We determine the biaxial strain in the (001) plane at which the strain normal to the plane of ZrO2 (P2_1/c) reaches -2.54 % to within 0.30 %, using PBE calculations in VASP 6.6.1. The search is restricted to the discrete settings -3, -1.5, +1.5 and +3 %.

At -1.5 %, the first run returns 1.46 %. The present value is too high. Because a crystal that is stretched in a plane usually gets thinner across it, the appropriate next setting is +1.5 %, and this yields -1.32 %. From a linear estimate through the last two points, the target should lie at roughly +2.8 %. At +3 %, the closest available setting, we obtain -2.44 %. This value meets the target within the tolerance, and no further calculations are required.